Picking one of the crystals of space group P3m1 by its maximum zone-centre phonon frequency without LO shift

Out of 11 crystals of space group P3m1, we wanted the one whose maximum zone-centre phonon frequency without LO shift is 320.6 cm⁻¹, give or take 10.0 cm⁻¹. Each candidate was calculated in turn with MACE-MPA-0+D3(BJ), using MACE 0.3.16. The table below lists the bulk modulus for each candidate, as known from earlier calculations.

| candidate | bulk modulus (GPa) |
|---|---|
| Ga3In5Te8 | 21 |
| Al8Te2Se3S3 | 26 |
| Hf5SeS9 | 43 |
| Si7SnC8 | 214 |
| In2TeSe | 22 |
| Zn2Cd4SeS5 | 58 |
| Sn5Se2S8 | 38 |
| ZrPtS4 | 49 |
| In4SbAs2P | 56 |
| YScInN3 | 174 |
| Mg3ZnSe4 | 53 |

The choice is guided by earlier results for crystals of space group P3m1: in those, a higher bulk modulus mostly came with a higher maximum zone-centre phonon frequency without LO shift.

The search begins with YScInN3. Its maximum zone-centre phonon frequency without LO shift is 562.9 cm⁻¹. The value is too high. Going to a lower bulk modulus leads to In4SbAs2P at 56 GPa, which gives 316.4 cm⁻¹. This crystal is the answer, since its result is within the tolerance of the target.